Using UPET with PET-OMat-S, we determined which biaxial strain in the (0001) plane brings the in-plane stress of CsAg3O2 (P-3m1) to 0.4 GPa, allowing a deviation of 0.1 GPa. Runs are available at -1.6, -0.8, +0.8 and +1.6 % and at no other settings.

The initial setting of +1.6 % results in 0.6 GPa.
Because more stretching needs more tensile stress, a result that is too high points towards +0.8 %. The calculation at that setting gives 0.3 GPa.
As this falls within the tolerance, the search stops, having taken two runs in total.